Goal: among 11 crystals of space group P4mm, find one with a transverse speed of sound of 2.353 km/s (tolerance 0.060 km/s). Each candidate is calculated separately in MACE at the MACE-MPA-0 level.

For each candidate the table gives the mean atomic mass, which is known beforehand.

```
candidate	mean atomic mass (u)
NiCuPtMo9	98.4
Fe2Pd3Pt3	127.0
TiAlNiRu	58.7
CuPtRuMo9	101.9
Cd2Co3Ni3C2	60.2
MnCoNi9Pt	69.8
BaSrCuTeO2	74.7
Zr2ZnPt	110.7
Mg2ZnCuO4	30.2
Fe2Ni3Pt3	109.1
Ti3Ta2CuPt4	134.9
```

For crystals of space group P4mm, earlier results link a higher mean atomic mass with a lower transverse speed of sound in most cases. Candidates are picked with this in mind. Beginning with CuPtRuMo9 gives 1.729 km/s. To bring the value up, MnCoNi9Pt is chosen (mean atomic mass 69.8 u, lower). Result: 3.131 km/s. On a linear estimate, the required mean atomic mass is about 87.6 u. The nearest remaining crystal, NiCuPtMo9 with 98.4 u, gives 2.315 km/s. This is the crystal that was looked for, so the search stops here.